We look for the biaxial strain in the (001) plane at which CaC2 (I4/mmm) has a minimum direct gap of 2.62 eV. A result within 0.01 eV of this counts as a match. All runs use optB88-vdW in CP2K. To answer this, we work with a short list of settings: 0, +1.5, +3 and +4.5 %. No other settings can be used for the runs.

As a starting point we choose 0 %, and the calculation gives 2.53 eV. A value that is too low at an extreme setting narrows the search a good deal: only the settings on one side are left. Following this, we move on to +1.5 %. The calculation gives 2.63 eV. This is within the tolerance, so we stop. In total the search needed two runs. Interpolating between our results, we find that the value would be exactly 2.62 eV at about +1.35 %.